# Search over pressure for the density of Nb3VN4 (R-3m)

The question is which pressure brings the density of Nb3VN4 (R-3m) to 8.147 g/cm³, within 0.040 g/cm³. It is answered with PET-MAD-S 1.6 in UPET. Values are available at 0, 4, 8 and 16 GPa. Other settings have no entries.

The search begins at 0 GPa, with a result of 7.810 g/cm³. Because pressure raises the density, a value that is too low calls for a move to 4 GPa. The run with 4 GPa gives 7.927 g/cm³.

A linear estimate from the last two runs gives about 11.5 GPa. We run at the nearest setting, 8 GPa, and get 8.039 g/cm³. The last step helped, but not enough. Next is 16 GPa. It gives 8.244 g/cm³. The search ends without a match. The target, 8.147 g/cm³, falls between the results for 8 GPa and 16 GPa. These are neighbouring settings, but neither is close enough. 16 GPa comes closest, at 8.244 g/cm³. Linear interpolation puts the target near 12.2 GPa.